The aim here is to find the pressure at which CsGaSeO (Pmm2) has a density of 5.22 g/cm³, give or take 0.01 g/cm³. Each run uses LDA in CP2K. The available settings are limited to 0, 0.5, 1 and 1.5 GPa.

Run one is at 1 GPa and comes out at 5.16 g/cm³. 1.5 GPa comes next, because the value is too low and pressure raises the density. This run gives 5.21 g/cm³. At 1.5 GPa the result is 5.21 g/cm³, which meets the target of 5.22 g/cm³. That took two runs.